Our aim was to locate the biaxial strain in the (0001) plane at which Bi3Te2Se (P3m1) has a volume per atom of 32.69 Å³, allowing a deviation of 0.02 Å³, and we did this through a series of PET-MAD-S 1.6+D3(BJ) calculations in UPET. The set of settings we were able to run comprises -2.4, -1.6, -0.8 and 0 % and nothing else.

At −0.8 %, the first calculation returned 33.01 Å³. The value obtained so far was too high, and since stretching a crystal usually gives it more volume, the search moved to −2.4 %, which gave 32.69 Å³. Since this is within the tolerance, the search was complete.